Calculations with revTPSS in VASP 6.6.1, done one candidate at a time, were used to find which of 8 crystals with the bcc structure has a Fermi velocity of 3.28 ×10⁵ m/s, within 0.40 ×10⁵ m/s.

The mean nearest-neighbour distance of each candidate is known from earlier calculations:

```
candidate  mean nearest-neighbour distance (Å)
Fe                                       2.423
In                                       3.210
Au                                       2.810
Ir                                       2.664
Na                                       3.601
Zr                                       3.069
W                                        2.721
Ti                                       2.781
```

Previous results for crystals with the bcc structure say that a larger mean nearest-neighbour distance mostly means a higher Fermi velocity, at least within this group. The search relies on that. The first run, for Na, gives 10.58 ×10⁵ m/s. Above target, so the next candidate has a smaller mean nearest-neighbour distance: Zr at 3.069 Å. It gives 4.14 ×10⁵ m/s. Too high, so next a crystal with a smaller mean nearest-neighbour distance: Ti (2.781 Å), which gives 3.10 ×10⁵ m/s. That is close enough to 3.28 ×10⁵ m/s to be within the tolerance, so this crystal is the one sought.